To find where the Young's modulus of MgGeN2 (P3m1) comes to 184.92 GPa, within 0.50 GPa, we vary the biaxial strain in the (0001) plane and calculate each setting with PBEsol in Quantum ESPRESSO 7.5. We can compute the crystal only at -0.75, 0, +0.75 and +1.5 %.

The search opens at +1.5 % with a result of 174.24 GPa. No setting lies past the first one, and that first run gives a value that is too low. The search therefore turns to the remaining side and tries 0 %, which produces 182.23 GPa. A straight line through the last two runs reaches the target at about −0.51 %. The nearest available setting is −0.75 %, and it gives 185.06 GPa. This result lies close enough to the target of 184.92 GPa, and the search ends after three runs.